## Among crystals that contain zinc, one crystal with the wanted effective hole mass

Which of 10 crystals that contain zinc has an effective hole mass of 0.111 mₑ, within 0.020 mₑ? The effective hole mass is calculated with PBE+D3(BJ) in GPAW, one candidate at a time.

Earlier calculations give the band gap of each candidate, listed below.

```
candidate          band gap (eV)
Zn2CdTe3 (P6_3mc)          0.923
ZnSnS3 (P3m1)              0.330
MgZn2Te3 (P6_3mc)          1.447
Zn2HgTe3 (P6_3mc)          0.348
ZrZnI6 (R3)                1.392
ZnO (wurtzite)             0.766
Zn2AsI (R3m)               0.372
ZnPb3O4 (P4mm)             1.556
Zn3TeSeS (P3m1)            0.438
MgZn2CdO4 (Amm2)           0.762
```

The choice is guided by earlier results for crystals that contain zinc: in these, a larger band gap mostly accompanies a larger effective hole mass. For the first candidate, Zn2CdTe3, the effective hole mass is found to be 0.227 mₑ. Since the result is too high, ZnO is chosen next for its smaller band gap of 0.766 eV. The result is 0.427 mₑ. The result for ZnO does not follow the rule of thumb and lies further from the target. Factors other than the band gap must matter, so the search is continued. Since the result is too high, Zn2AsI is chosen next for its smaller band gap of 0.372 eV. The result is 0.132 mₑ. A straight line through the last two results puts the target at a band gap of about 0.344 eV. Of the candidates left, Zn2HgTe3 comes nearest (0.348 eV), and it gives 0.117 mₑ. The crystal therefore meets the requirement, and the search stops after four runs.